Tuning the volume per atom of AgIrWMo (Pmm2) through the strain along [100] under uniaxial stress

At which strain along [100] under uniaxial stress does the volume per atom of AgIrWMo (Pmm2) reach 15.561 Å³, within 0.010 Å³? We answer this with a series of PET-OMat-S calculations in UPET. Runs were possible at -1.6, -0.8, 0, +0.8 and +1.6 % and at no other settings, which limits the question to these points.

A first calculation at 0 % gives 15.613 Å³. The value so far was too high. Because stretching a crystal usually gives it more volume, the next run used -0.8 %, which gave 15.557 Å³. The value is therefore acceptable, and the search concludes after two runs in total. An interpolation between the runs places an exact value of 15.561 Å³ at roughly -0.743 %.